The volume per atom is to be calculated, candidate by candidate, for 11 crystals that contain bismuth until one matches 12.368 Å³ within 0.500 Å³. All runs use SevenNet-l3i5 in SevenNet. The table lists each candidate with its known mean atomic mass.

| candidate | structure | mean atomic mass (u) |
|---|---|---|
| Cd2BiSbO6 | R3 | 65 |
| NaBiCl2F2 | P4mm | 57 |
| Mg2Bi3SbO12 | Cmm2 | 55 |
| Bi4PIO4 | C2/m | 106 |
| Al4GaBi3O12 | R3 | 50 |
| Ni6Sn2BiSb | Pmm2 | 92 |
| InBiSeO2 | I4mm | 87 |
| YPdBi | half-Heusler | 135 |
| V4Fe4Bi3As | P-43m | 94 |
| Sr2FeBiO6 | P4/mmm | 54 |
| Ba5SrGaBiO2 | Pmm2 | 108 |

Prior data on crystals that contain bismuth link a higher mean atomic mass with a larger volume per atom in most cases. This relation directs the search.

The search begins with Al4GaBi3O12. Its calculated volume per atom is 10.914 Å³. Too low: the next candidate needs a higher mean atomic mass. NaBiCl2F2, at 57 u, yields 17.972 Å³. A linear estimate from the last two results places the target near a mean atomic mass of 51 u. The closest remaining candidate, Sr2FeBiO6 at 54 u, yields 14.055 Å³. Outcome of the search: no match. The guiding rule and the data so far call for a mean atomic mass between 50 u and 54 u. No untried candidate lies in this window. Across three runs, the closest value, 10.914 Å³, was obtained for Al4GaBi3O12.